The question is at which strain along [0001] under uniaxial stress the volume per atom of AlIn4P5 (R3m) reaches 25.20 Å³, within 0.02 Å³. Calculations with GFN1-xTB in tblite 0.8.0 answer it. Runs are available only at -2, -1, 0, +1 and +2 %.

Starting at -1 %, the calculation gives 25.31 Å³. The last result was too high. The next setting was chosen on the side indicated by a known effect. That effect is that stretching a crystal usually gives it more volume. With -2 %, the value is 25.20 Å³. This is within the tolerance of the target, so the search stops.